This entry seeks the pressure at which NbSi2 (P6_222) has a volume per atom of 13.26 Å³. A deviation of 0.10 Å³ is accepted. The runs use PBE in the unnamed plane-wave code. Runs are available only at the following settings: -2, -1, 0, 0.9, 2.1, 4.5, 9, 15, 22.5 and 30 GPa.

A first calculation at 0 GPa yields 14.74 Å³. The value so far is too high. It is known that pressure lowers the volume per atom. The next setting is chosen on the side this points to. That setting is 0.9 GPa. It gives 14.66 Å³. Drawing a straight line through the last two results gives about 16.65 GPa. The closest setting available is 15 GPa. It yields 13.69 Å³. A straight line through the two latest points reaches the target at roughly 21.25 GPa. The setting 22.5 GPa comes closest. The run there gives 13.29 Å³. The result matches the target of 13.26 Å³ within the tolerance. The search stops after four runs.